An effective electron mass of 0.482 mₑ, to within 0.020 mₑ, is wanted from among 9 crystals of two elements. The effective electron mass is worked out in GPAW with GLLB-SC, one crystal at a time. Relaxation of the structures was done first, with r2SCAN. The table lists the band gap for each candidate, taken from earlier calculations.

| candidate | band gap (eV) |
|---|---|
| BeO (P4_2/mnm) | 10.9 |
| SrS (rock salt) | 5.0 |
| BeS (P4_2/mnm) | 5.3 |
| LiF (rock salt) | 15.2 |
| BeSe (P4_2/mnm) | 4.7 |
| Al2Se3 (R3) | 2.7 |
| SiO2 (I4/mmm) | 10.2 |
| CdSe (zinc blende) | 1.4 |
| ZnTe (zinc blende) | 2.0 |

Among crystals of two elements, a larger band gap has mostly gone with a larger effective electron mass in earlier results. The search uses this as a guide, within crystals of two elements. For LiF, the first candidate, the effective electron mass is 0.909 mₑ. That is too high, so next comes a crystal with a smaller band gap: BeS, at 5.3 eV. It gives 0.485 mₑ. Having found the crystal that meets the target, the search stops after two runs.